Matching a desired Debye temperature within a set of crystals with the Heusler structure

To find a crystal among 11 crystals with the Heusler structure whose Debye temperature is 234.04 K, within 10.00 K, we run MACE-MPA-0 calculations in MACE 0.3.16 for one candidate at a time.

The table below lists the mean nearest-neighbour distance of each candidate, taken from earlier calculations.

| candidate | mean nearest-neighbour distance (Å) |
|---|---|
| Al2CoPt | 2.5731 |
| TiRu2Sn | 2.7068 |
| VMn2Si | 2.4611 |
| TaAl2Ni | 2.6431 |
| TiAl2Ni | 2.6153 |
| LiPdSn2 | 2.9507 |
| TmInAu2 | 3.0103 |
| PrMg2Cd | 3.1515 |
| InNi2Sn | 2.7390 |
| LiMg2Hg | 2.9342 |
| MnAlFe2 | 2.4724 |

The choice is guided by a trend seen in earlier results for crystals with the Heusler structure: a larger mean nearest-neighbour distance mostly comes with a lower Debye temperature.

The first candidate is TiAl2Ni, and its Debye temperature comes out as 484.30 K. The value lies above the target, so the next candidate should have a larger mean nearest-neighbour distance. We choose TmInAu2 (3.0103 Å) and obtain 176.76 K. The last two results, taken along a straight line, point to a mean nearest-neighbour distance of about 2.9367 Å. Among those left, LiMg2Hg with 2.9342 Å is nearest, and it gives 227.40 K. The result for LiMg2Hg, 227.40 K, is within the tolerance, so the search ends here after three runs.